### Biaxial strain in the (001) plane required for a target volume per atom of AlAs (zinc blende)

At which biaxial strain in the (001) plane does the volume per atom of AlAs (zinc blende) reach 23.732 Å³, within 0.030 Å³? Calculations with PET-OMat-S in UPET answer this. Runs can be performed at 0, +0.75, +1.5 and +2.25 % and at no other setting.

The search begins at 0 %, giving 23.555 Å³.
Because stretching a crystal usually gives it more volume, a value that is too low calls for a move to +0.75 %. That setting gives 23.733 Å³.
The result is within the tolerance, so the search stops here, after two runs.
Between the runs, interpolation gives 23.732 Å³ at about +0.746 %.